## The pressure at which LuMn4Al8 (I4/mmm) reaches a chosen volume per atom

The task is to find the pressure at which the volume per atom of LuMn4Al8 (I4/mmm) reaches 13.43 Å³, within 0.03 Å³. We answer it with PBEsol calculations in VASP. Here the available settings are 0, 2, 4 and 8 GPa, and results exist for no others.

Starting at 0 GPa, the result is 14.10 Å³. The result up to now is too high. It is known that pressure lowers the volume per atom, so the setting should be changed in that sense, and we therefore try 2 GPa, obtaining 13.91 Å³. Taking the last two runs as points on a straight line puts the target at roughly 7.1 GPa. Running at 8 GPa, as near to that as the settings allow, gives 13.41 Å³. This is within the tolerance, so the search ends here after three runs.